Finding the biaxial strain in the (110) plane at which CdO (rock salt) reaches a given density

For CdO (rock salt), the density depends on the biaxial strain in the (110) plane. The aim is a density of 8.28 g/cm³, within 0.01 g/cm³. We calculate it with PET-MAD-S 1.6 in UPET. Only the settings -1, 0, +1 and +2 % can be computed. Values between them are not available.

We begin at 0 %. The result is 8.19 g/cm³. So far the result is too low. It is known that stretching a crystal usually lowers its density. The search therefore moves to -1 %. The value there is 8.27 g/cm³. That value falls within the tolerance, and the search stops here.